# Effect of thickness of a film with (11-20) faces on the surface energy of Ta2AsP (P-6m2)

The question is at which thickness of a film with (11-20) faces the surface energy of Ta2AsP (P-6m2) reaches 2.558 J/m², within 0.010 J/m². We answer it with PBEsol calculations in the unnamed code. Keep in mind that the calculations are available at 5, 6.6, 8.3 and 10 Å and at no other settings.

Run 1 is at 10 Å and yields 2.599 J/m². Starting from an extreme setting, the first result was too high. Settings on that side are exhausted by definition, so we move inward to 6.6 Å. The result there is 2.511 J/m².

Since the results at 6.6 Å and 10 Å bracket the target, we try 8.3 Å, which lies between them. The result is 2.560 J/m². This falls inside the tolerance, so no further runs are needed. In total the search took three runs.